This search uses vdW-DF-C09 in SIESTA to find out at which biaxial strain in the (001) plane the density of Mg3ZnO4 (C2/m) comes to 4.552 g/cm³, within 0.010 g/cm³. For this, the options are -3.6, -2.4, -1.2 and 0 %, with nothing outside that list.

First up is 0 %, giving 4.392 g/cm³. -1.2 % comes next, because the value is too low and stretching a crystal usually lowers its density. This run gives 4.468 g/cm³. The last two runs, joined by a straight line, suggest about -2.5 %. At -2.4 %, the nearest setting on offer, the result is 4.546 g/cm³. This is close enough to 4.552 g/cm³, and the search ends.